Target maximum zone-centre phonon frequency without LO shift of SnO2 (rutile): determination of the biaxial strain in the (001) plane

Calculations with PBEsol in VASP determine the biaxial strain in the (001) plane at which the maximum zone-centre phonon frequency without LO shift of SnO2 (rutile) comes to 681.00 cm⁻¹, within 4.00 cm⁻¹. The choice of setting is restricted to 0, +1.5, +3 and +4.5 %.

The first run, at 0 %, gives 733.09 cm⁻¹. With the first run at an extreme setting giving too high a value, the search can continue on one side only. It continues with +3 %, which gives 683.28 cm⁻¹. The result is within the tolerance, so the search stops here, after two runs.